Searching crystals that contain tungsten for a chosen shear modulus

Which of these 14 crystals that contain tungsten reaches a shear modulus of 209 GPa? A miss of up to 7 GPa is allowed. We compute the shear modulus of one candidate after another, using PET-OMat-S in UPET. Below is the formation energy for each candidate. These values come from earlier calculations.

```
candidate         formation energy (eV/atom)
PtWMo2 (P4/mmm)                        −0.07
Ta8NbWC10 (P2/m)                       −0.54
W3MoSi7Ge (Imm2)                       −0.31
HfV2WN4 (P3m1)                         −0.99
Ta2PtWSiGe3 (Pm)                       −0.02
WMo2C3 (Cm)                            −0.20
Co3Cu3W2 (Amm2)                         0.22
Ti2TaWSi4 (Pmm2)                       −0.32
W4Mo3 (C2/m)                           −0.01
TiWSi2Ge2 (F222)                       −0.27
HfTa2WSi4 (Pm)                         −0.42
Ru2W (P-3m1)                            0.23
Ti2CrWC4 (R-3m)                        −0.41
Pt6WMo2 (C2/m)                         −0.37
```

We use a rule from earlier results for crystals that contain tungsten. A higher formation energy usually comes with a lower shear modulus. This guides the choice.

Start with Pt6WMo2. The calculated shear modulus is 122 GPa. Too low. The next candidate should have a lower formation energy. We take HfV2WN4 (−0.99 eV/atom), which gives 213 GPa. That is the crystal we wanted. It took two runs.